# Finding the biaxial strain in the (0001) plane that gives CdHgTeS (P3m1) a chosen density

At which biaxial strain in the (0001) plane does the density of CdHgTeS (P3m1) reach 6.333 g/cm³, within 0.007 g/cm³? Calculations with SevenNet-l3i5 in SevenNet answer this. Calculations are available only at -1.5, -1, -0.5 and 0 %.

The first run, at 0 %, gives 6.235 g/cm³. The value so far is too low. Since stretching a crystal usually lowers its density, the next setting is −1 %, which gives 6.309 g/cm³.

Through the last two results, a straight line meets the target at about −1.32 %, so the next run is at −1.5 %. It gives 6.346 g/cm³. The neighbouring settings −1.5 % and −1 % bracket the target of 6.333 g/cm³, but neither result lies within the tolerance. The closest is −1.5 %, with 6.346 g/cm³. A straight line between the two results reaches the target at about −1.32 %.

Below, each run appears in the order in which it was made.

```
strain (%)  density (g/cm³)
0                     6.235
−1                    6.309
−1.5                  6.346
```